Finding the share of Br replaced by Cl that gives AgBr (zinc blende) a target volume per atom

I searched for the share of Br replaced by Cl at which the volume per atom of AgBr (zinc blende) comes to 28.07 Å³, with a tolerance of 0.20 Å³, running r2SCAN in VASP. Keep in mind that I can only compute at 0, 25, 50, 75 and 100 %.

I started at 0 % and got 30.39 Å³. With the first run placed at one end of the range of settings and its result too high, all remaining candidates lie on a single side. Among them, 25 % comes next, and it gives 29.45 Å³. A linear estimate from the last two runs gives roughly 62 %, so the next run was at 50 %, the closest I can do, with 28.50 Å³. That step went the right way but not far enough, so I went further, to 100 %. It gives 26.75 Å³. The results at 50 % and 100 % are on either side of the target, so I picked 75 % in between and got 27.62 Å³. Between the neighbouring settings 50 % and 75 %, the result crosses 28.07 Å³, yet both miss the tolerance. The best I have is 50 %, at 28.50 Å³. If you draw a straight line between the two, it reaches 28.07 Å³ at about 62 %.